Target: lattice parameter a of CaPd2 (cubic Laves) equal to 7.582 Å, within 0.007 Å. The pressure needed is found from PBE calculations in SIESTA. Only the settings 0, 1.5, 3, 4.5 and 6 GPa are available for calculation.

The search begins at 0 GPa, which gives 7.724 Å.

Because pressure usually shortens the lattice parameters, and the value obtained so far is too high, the search was moved to 1.5 GPa. This run gave 7.686 Å.

By a straight line through the two latest results, the target lies at about 5.6 GPa. The run at 6 GPa, nearest to it, gives 7.585 Å.

This falls within the tolerance, so no further settings were tried.